Searching crystals that contain hafnium for a target elastic constant C12

We look for a crystal among 11 crystals that contain hafnium whose elastic constant C12 is 27.30 GPa, to within 6.00 GPa. Candidates are calculated one by one with optB88-vdW in CP2K 2026.2.

The table below lists the mean nearest-neighbour distance of each candidate, taken from earlier calculations.

| candidate | structure | mean nearest-neighbour distance (Å) |
|---|---|---|
| HfVN2 | P-6m2 | 2.1482 |
| HfPdSn | half-Heusler | 2.7654 |
| HfPbO3 | cubic perovskite | 2.2391 |
| HfTaC2 | P4/mmm | 2.2668 |
| Hf2Pd | I4/mmm | 2.8869 |
| Hf3SeS5 | R3 | 2.5538 |
| Ba2HfO4 | I4/mmm | 2.2696 |
| HfS2 | P6_3mc | 2.5489 |
| Hf2CN4 | P-3m1 | 1.7203 |
| Hf3Te5Se | R3 | 2.8097 |
| HfO2 | rutile | 2.0830 |

Among crystals that contain hafnium, a larger mean nearest-neighbour distance has mostly gone with a lower elastic constant C12 in earlier results. We use this to pick the next candidate.

We start with Ba2HfO4. Its elastic constant C12 is 59.44 GPa.

The result lies above the target, so the search moves to a larger mean nearest-neighbour distance. HfS2, at 2.5489 Å, gives 28.81 GPa.

This crystal meets the target of 27.30 GPa, and the search stops after two runs.